# Which number of layers gives GaSe (P-6m2) the wanted band gap

The question for GaSe (P-6m2) is which number of layers gives a band gap of 1.923 eV within 0.050 eV. Runs with HSE06@PBE in GPAW settle it. All crystals entered the calculations in structures previously relaxed with PBE+D3(BJ). We can run the calculation at 1, 2, 3 and 4 layers, but not at any other setting.

Starting from 4 layers, the calculation returns 1.766 eV.
Run one was made at the edge of the available settings. Its value was too low, which leaves settings on one side only. Setting 3 layers comes next and gives 1.919 eV.
This is within the tolerance, so the search stops here.